In this part we want to find which of 12 crystals that contain niobium has a formation energy of -0.414 eV/atom, within 0.090 eV/atom. The formation energy is calculated for one candidate at a time with r2SCAN in the unnamed code.

Earlier calculations give us the mean nearest-neighbour distance of each candidate, listed in the following table.

| candidate | structure | mean nearest-neighbour distance (Å) |
|---|---|---|
| YNbSiGeS8 | I-4m2 | 2.252 |
| Ba2NbPbO6 | Amm2 | 2.137 |
| LiNbAgSbO6 | R3 | 2.012 |
| NbAl6Mo | P4/mmm | 2.694 |
| NbNi2Rh | P4/mmm | 2.613 |
| TaNbN2 | Pmm2 | 2.217 |
| ZrNbC | R3m | 2.221 |
| KLiNbSbO6 | R3 | 2.048 |
| TaNbO5 | Cmmm | 1.907 |
| NbCu2Ir | P4/mmm | 2.623 |
| SrNb2PbO6 | I-42m | 2.165 |
| TaNb2CN2 | P-6m2 | 2.221 |

Previous results for crystals that contain niobium suggest that the mean nearest-neighbour distance and the formation energy tend to rise together: a larger mean nearest-neighbour distance mostly means a higher formation energy. We let this guide our choice.

For SrNb2PbO6, our first candidate, we get a formation energy of -2.638 eV/atom. Since this is too low, the next candidate should have a larger mean nearest-neighbour distance. We chose NbAl6Mo (2.694 Å) and got -0.395 eV/atom. This matches -0.414 eV/atom within the tolerance, so the search is over.